# Search among crystals of three elements for a given Debye temperature

Goal: a Debye temperature of 402 K, within 20 K, among 13 crystals of three elements. One candidate per run, calculated with LDA in SIESTA. The mean nearest-neighbour distance of every candidate is known from earlier calculations and is listed below.

\begin{tabular}{lrr}
\hline
candidate & structure & mean nearest-neighbour distance (Å) \\
\hline
VFeSb & half-Heusler & 2.47 \\
MgZnSe2 & Pmc2\_1 & 2.47 \\
InAuO2 & R-3m & 2.07 \\
TaAu3S4 & P-43m & 2.40 \\
Li3BrCl2 & I4/mmm & 2.48 \\
BaSiO3 & cubic perovskite & 2.03 \\
Cd3TeS2 & P3m1 & 2.53 \\
InAgSe2 & I-42d & 2.60 \\
Ga4SbP3 & Amm2 & 2.38 \\
Mg3ZnO4 & Cmmm & 2.09 \\
Al2SbAs & P-4m2 & 2.52 \\
TaNbTe8 & P422 & 2.86 \\
BSbO4 & I4\_1/amd & 1.58 \\
\hline
\end{tabular}

Earlier results for crystals of three elements indicate that those with a larger mean nearest-neighbour distance mostly have a lower Debye temperature, and the search uses this.

First, BaSiO3 is calculated. Its Debye temperature is 709 K.

This is too high, so the next candidate has a larger mean nearest-neighbour distance: Li3BrCl2, with 2.48 Å. It gives 389 K.

This crystal is the one sought, and the search ends.